## WN (WC type): maximum zone-centre phonon frequency without LO shift controlled by biaxial strain in the (11-20) plane

For WN (WC type), the biaxial strain in the (11-20) plane is sought at which the maximum zone-centre phonon frequency without LO shift comes to 506.31 cm⁻¹ (within 1.00 cm⁻¹). The runs use PBEsol in Quantum ESPRESSO 7.5. Runs are possible only at the following settings: -1.5, -1, -0.5 and 0 %.

Starting at 0 %, the result is 487.75 cm⁻¹.

Since the first run sat at one end of the range and came out too low, only the settings on the opposite side are left. -1 % is next and gives 506.62 cm⁻¹.

This matches the target of 506.31 cm⁻¹ within the tolerance, so the search ends after two runs.

By interpolation, the setting for exactly 506.31 cm⁻¹ is about -0.984 %.